**Si3Ge2C (P3m1): the biaxial strain in the (10-10) plane required for a given volume per atom**

The question was at which biaxial strain in the (10-10) plane the volume per atom of Si3Ge2C (P3m1) reaches 16.868 Å³, within 0.020 Å³. It was answered by calculations with PET-OMAD-S in UPET 0.3.1. Calculations are restricted to the settings -1.5, -1, -0.5 and 0 %, and no others can be run.

A first run was made at -0.5 % and gave 17.062 Å³.

So far the value is too high. The next setting, -1.5 %, was picked on the side indicated by the fact that stretching a crystal usually gives it more volume, and it gave 16.855 Å³.

This agrees with the target of 16.868 Å³ within the tolerance. In total, two runs were made.